Calculations with PBE in GPAW 26.7.0 were run for CdS (wurtzite) to find the thickness of a film with (11-20) faces giving an electron affinity of 4.271 eV, within 0.020 eV. Before these calculations, the structures were relaxed with PBEsol. Calculations were possible only at 6.2, 8.3, 10.3 and 12.4 Å, so the search was restricted to these settings.

The search began with a run at 12.4 Å and a result of 4.360 eV.

The first result, obtained at the end of the available range, was too high. Only one direction was left to search, and 10.3 Å was tried next. It gave 4.260 eV. This met the requirement, and no further runs were made.